## Matching a wanted Drude plasma energy across crystals of space group P-3m1

We search 12 crystals of space group P-3m1 for a Drude plasma energy of 7.0 eV, allowing 0.2 eV. One candidate at a time is calculated with PBEsol in the unnamed code. Earlier calculations give the Fermi velocity of each candidate:

```
candidate	mean Fermi velocity (×10⁵ m/s)
NiPdSn2	7.51
TiAg	2.42
KTiS2	2.88
TiMoC2	3.06
TaMoC2	3.94
Ti2Mo	2.77
ZrNbC2	5.03
CuAgGe2	9.18
NiCuSn2	8.65
CuIr	4.09
TiAl	3.70
TiAl2	3.91
```

For crystals of space group P-3m1, earlier results link Fermi velocity and Drude plasma energy: where the Fermi velocity is higher, the Drude plasma energy is mostly higher. This trend guides the choice.

First comes TiAl, whose Drude plasma energy is 4.4 eV. Below the target: the next choice is NiPdSn2, with a higher Fermi velocity of 7.51 ×10⁵ m/s, giving 6.9 eV. The match is within the tolerance, so the search over crystals is complete.